From a set of 13 crystals of space group Pmmm, a crystal with a volume per atom of 27.877 Å³, within 0.800 Å³, is to be found by successive r2SCAN+rVV10 calculations with the unnamed plane-wave code. The mean atomic mass of each candidate, known beforehand, is listed below.

```
candidate    mean atomic mass (u)
NiCu2Pd3Sn2                 92.81
SiGe3O8                     31.16
MnFe3Co2Pt2                 91.31
TiGe3O8                     32.81
Cd4Se3S                     89.83
Pb4Se3S                    137.22
SrCaHfSnO6                  52.09
ZrHfSn2O8                   52.93
MnFe3Pd2Pt2                103.18
CuAgAuSn                   121.77
Pb2TeSe                    155.24
Pb6Te3SeS2                 147.42
CoCuAgSn                    87.26
```

Candidates are selected on the basis that, for crystals of space group Pmmm, earlier results mostly link a higher mean atomic mass with a larger volume per atom.

The first candidate, TiGe3O8, yields a volume per atom of 9.545 Å³. As the result is too low, Pb4Se3S is calculated next, its mean atomic mass of 137.22 u being higher. It yields 28.271 Å³. With this value, the target of 27.877 Å³ is reached, and this crystal was taken as the answer after two runs.